Which of these 12 films that contain indium has an ionisation energy of 5.12 eV, within 0.02 eV? The ionisation energy is calculated with PBEsol in the unnamed code, one candidate at a time. For each candidate, the band gap is known from earlier calculations:

| candidate | crystal structure | film | band gap (eV) |
|---|---|---|---|
| In3AsPN(11-20) | P3m1 | 4.0 Å | 1.561 |
| In5As3P2(110) | – | 11 Å, P at the surface | 0.653 |
| ScAl2InO6(010) | P2_1/c | 7.7 Å | 2.376 |
| AlIn4As2P3(11-20) | R3m | 8.3 Å | 1.224 |
| In4As2PN(11-20) | R3m | 8.1 Å | 0.680 |
| AlInP2(11-20) | P3m1 | 18.0 Å | 1.245 |
| AlInAs2(11-20) | R3m | 12.5 Å | 0.983 |
| InAs(110) | – | 11 Å, As at the surface | 0.635 |
| In5Sb2AsP2(010) | Cm | 4.4 Å | 1.442 |
| GaIn3P4(010) | Cm | 6.1 Å | 0.499 |
| InP(110) | zinc blende | 10.4 Å | 0.996 |
| InBiS2(010) | P2_1/m | 11.1 Å | 0.314 |

Earlier results for films that contain indium show that those with a larger band gap mostly have a higher ionisation energy, which helps guide the choice.

1. A first calculation for AlInP2(11-20) yields an ionisation energy of 5.26 eV.
2. That is above the target. Next comes InP(110), with a smaller band gap of 0.996 eV, and it gives 5.19 eV.
3. A straight line through the last two results puts the target at a band gap of about 0.747 eV. Of the candidates left, In4As2PN(11-20) comes nearest, at 0.680 eV, and gives 5.13 eV.

That matches 5.12 eV within the tolerance, so this crystal is the one sought, found after three runs.